Here are 8 crystals of space group P-43m. We want one whose minimum optical phonon frequency comes to 116 cm⁻¹, within 3 cm⁻¹. Candidates are calculated one after another with PBE+D3(BJ) in CP2K 2026.2.

For each candidate, the bulk modulus comes from earlier calculations. They are listed below.

| candidate | bulk modulus (GPa) |
|---|---|
| In4As3P | 56 |
| GeSn4C3 | 89 |
| Al4As3P | 76 |
| GePb4C3 | 60 |
| Al4AsP3 | 83 |
| In4SbP3 | 57 |
| Cd4Te3Se | 42 |
| Ga4As3P | 71 |

For crystals of space group P-43m, the bulk modulus and the minimum optical phonon frequency tend to rise together. Earlier results show that a higher bulk modulus mostly means a higher minimum optical phonon frequency. The search follows that hint.

The first calculation is for GePb4C3. It yields 56 cm⁻¹.

The result is too low. The next pick is Al4AsP3, with a higher bulk modulus of 83 GPa. It returns 118 cm⁻¹.

That makes this crystal the answer. It took two runs to find it.